# Searching crystals that contain strontium for a target effective electron mass

Among 10 crystals that contain strontium, we search for one whose effective electron mass is 0.349 mₑ within 0.030 mₑ. The candidates are calculated one by one with PBEsol, using CP2K. The candidates and their band gap, as known from earlier calculations, are these:

\begin{tabular}{lr}
\hline
candidate & band gap (eV) \\
\hline
SrAg2S2 (I4\_1/amd) & 1.925 \\
BaSrTi2O6 (R3m) & 2.112 \\
SrCa2AsBr3 (P4/mmm) & 1.171 \\
BaSr2CaZr4O12 (Imm2) & 3.431 \\
BaSr2CaSb2O (I4mm) & 0.761 \\
Sr2BiSbO6 (C2/m) & 1.961 \\
BaSr2Ti2SnO9 (P3m1) & 2.456 \\
Ba3SrTaNbS9 (P3m1) & 0.369 \\
SrTl2PbI6 (C2/m) & 2.195 \\
SrSc2TiO6 (R32) & 2.287 \\
\hline
\end{tabular}

Earlier results suggest a useful rule for crystals that contain strontium: those with a larger band gap mostly have a larger effective electron mass. The search followed this rule.

For Ba3SrTaNbS9, the first candidate, the calculated effective electron mass is 0.304 mₑ. Since the value is too low, the next choice is BaSr2CaSb2O, with a larger band gap of 0.761 eV. Its result is 0.155 mₑ. BaSr2CaSb2O did not behave as the rule of thumb predicts, so the band gap is not all that counts. The search continues from here. To bring the value up, we take SrAg2S2, which has a larger band gap (1.925 eV). This gives 0.417 mₑ. Since the value is too high, the next choice is SrCa2AsBr3, with a smaller band gap of 1.171 eV. Its result is 0.362 mₑ. The search stops at SrCa2AsBr3, whose result of 0.362 mₑ meets the target. It took four runs in all.